**Searching crystals of space group R3c for a wanted minimum direct gap**

Here is how I searched 11 crystals of space group R3c for a minimum direct gap of 2.0 eV, within 0.1 eV. The runs used PBEsol in the unnamed code, one candidate at a time. The table lists the formation energy of every candidate. These values come from earlier calculations.

| candidate | formation energy (eV/atom) |
|---|---|
| ScBiO3 | −2.429 |
| InBiC3N6 | 0.117 |
| Li3BiS3 | −0.979 |
| GaBiS3 | −0.442 |
| InBiS3 | −0.468 |
| Ag3PO4 | −1.060 |
| CdTiO3 | −2.313 |
| Ag3AsO4 | −0.606 |
| MgTiO3 | −3.017 |
| ScInO3 | −2.593 |
| AlBiS3 | −0.695 |

Earlier results help here. For crystals of space group R3c, those with a higher formation energy mostly show a smaller minimum direct gap. So the formation energy guides the search.

The first run was for ScInO3. It gave a minimum direct gap of 2.8 eV. Too high. Next was CdTiO3, with a higher formation energy of −2.313 eV/atom. The result was 2.5 eV. The value was too high, so the next candidate needed a higher formation energy. Ag3PO4 has −1.060 eV/atom. Its result was 0.9 eV. The search came up empty after three runs. For a target of 2.0 eV, the results and the search rule say the formation energy should lie between −2.313 eV/atom and −1.060 eV/atom. No untried candidate does. CdTiO3 was the closest, at 2.5 eV.